## Finding the strain along [001] under uniaxial stress that gives TaNb3O8 (Cmmm) a chosen transverse strain

In this search, the setting that changes is the strain along [001] under uniaxial stress, and the goal is a transverse strain of -0.325 % for TaNb3O8 (Cmmm), within 0.040 %. All runs use r2SCAN in the unnamed plane-wave code. Only the following settings can be computed: -1, -0.5, +0.5 and +1 %.

We begin at -1 %, which gives 0.355 %.

It is known that a crystal that is stretched in one direction usually shrinks across it. Because the result obtained so far is too high, the next run uses +0.5 %, and it yields -0.172 %.

A linear estimate from the last two runs puts the target near +0.94 %. The nearest setting we can use is +1 %, and it yields -0.348 %.

That result lies within the tolerance, and the search ends here, after three runs.